Which of 10 crystals that contain indium has a band gap of 1.35 eV, within 0.06 eV? To answer this, we calculate the band gap of one candidate after another with r2SCAN+D3(BJ) in GPAW 26.7.0. The geometries were not optimized anew: they had been relaxed beforehand with r2SCAN.

The known values of the mean atomic mass for the candidates are given in the following table.

```
candidate          mean atomic mass (u)
In2S (Pn-3m)                       87.2
GaInSbP (P4mm)                     84.3
In2AsP (R3m)                       83.9
RbIn2AgBr8 (P-1)                   88.5
Al3In3As5P (Cm)                    69.2
In2Ag3Au3 (P-6m2)                 143.0
GaIn3Cd2S8 (C2)                    64.0
Ga5InN6 (P3m1)                     45.6
AlIn4As3P2 (Cm)                    77.3
AlInP2 (Cm)                        50.9
```

Earlier results for crystals that contain indium show that those with a higher mean atomic mass mostly have a smaller band gap. This guides the choice of the next candidate.

The first candidate is AlIn4As3P2. Its band gap comes out as 0.79 eV. The value lies below the target, which points to a crystal with a lower mean atomic mass. For AlInP2, with 50.9 u, the result is 1.92 eV. A linear estimate from the last two results places the target near a mean atomic mass of 64.2 u. The closest remaining candidate is GaIn3Cd2S8, with 64.0 u. It yields 1.38 eV. This meets the requirement, and the search is complete after three runs.